Which of the crystals of space group P-43m has the wanted shear modulus

Calculations in GPAW with r2SCAN give the shear modulus of one candidate at a time. The search covers 10 crystals of space group P-43m. The target is 30 GPa, within 2 GPa. Each candidate has a known formation energy. These values come from earlier calculations and are listed below.

\begin{tabular}{lr}
\hline
candidate & formation energy (eV/atom) \\
\hline
Al4As3P & -0.661 \\
In4SbP3 & -0.309 \\
Ge5C3 & 0.574 \\
Si7Ge & 0.007 \\
Si3Ge5 & 0.018 \\
In4SbAs3 & -0.342 \\
ZnCd3Te4 & -0.559 \\
Si5Ge3 & 0.018 \\
Si3As4 & -0.054 \\
Al3GaSb4 & -0.268 \\
\hline
\end{tabular}

A rule from earlier results applies to crystals of space group P-43m. Those with a higher formation energy mostly have a higher shear modulus. So the formation energy guides the choice.

First up: Si3As4, with a shear modulus of 46 GPa.

Above target, so the search turns to a lower formation energy. Al3GaSb4 has -0.268 eV/atom and gives 33 GPa.

Draw a straight line through the last two results. It reaches the target near a formation energy of -0.317 eV/atom. The closest remaining candidate is In4SbP3 (-0.309 eV/atom), which gives 31 GPa.

It meets the tolerance. This crystal is the answer, found after three runs.